Among 9 crystals of space group R3m that contain phosphorus, we look for one with a minimum direct gap of 0.4 eV within 0.1 eV, calculating candidates one at a time with PBE+D4 in CP2K. Previously calculated mean nearest-neighbour distances of the candidates are given in the table below.

```
candidate   mean nearest-neighbour distance (Å)
Al3Ga4As6P                                 2.43
Ga2AsP                                     2.39
Al4SbAsP2                                  2.41
AlTlP2                                     2.42
AlGa4As3P2                                 2.40
AlGaSbP                                    2.44
Al2AsP                                     2.39
B4SbAsP2                                   2.00
GaBP2                                      2.06
```

The choice uses the trend found earlier for crystals of space group R3m that contain phosphorus: a larger mean nearest-neighbour distance mostly comes with a smaller minimum direct gap.

First, Ga2AsP is calculated, giving 0.9 eV. Too high. The next candidate has a larger mean nearest-neighbour distance: AlGaSbP, at 2.44 Å, gives 0.4 eV. It is thus the crystal sought, identified after two runs.